### Matching a set band gap among single layers that contain carbon

Using r2SCAN in GPAW, candidates from 8 single layers that contain carbon are calculated in turn to find a band gap of 0.413 eV, within 0.030 eV. Known mean nearest-neighbour distance of the candidates, taken from earlier calculations:

```
candidate	mean nearest-neighbour distance (Å)
BeSiTeC	2.02
VInGeC	2.32
VGaGeC	2.24
C	1.42
GaBCO	1.77
BeSiCS	1.89
ScBCO	1.82
Nb2CO2	2.11
```

Guide for the choice: in earlier results for single layers that contain carbon, mean nearest-neighbour distance and band gap mostly move in opposite directions, a larger mean nearest-neighbour distance with a smaller band gap.

1. First candidate: VInGeC, with a band gap of 0.000 eV.
2. That is below the target, so the next candidate should have a smaller mean nearest-neighbour distance: Nb2CO2, whose mean nearest-neighbour distance is 2.11 Å. It gives 0.000 eV.
3. To raise the result, the next crystal has a smaller mean nearest-neighbour distance: BeSiCS, at 1.89 Å. Its calculation gives 0.694 eV.
4. Linear estimate from the last two results: a mean nearest-neighbour distance of about 1.98 Å. Next is BeSiTeC (2.02 Å), the closest left, with 0.423 eV.

That matches the target of 0.413 eV within the tolerance. Search done after four runs.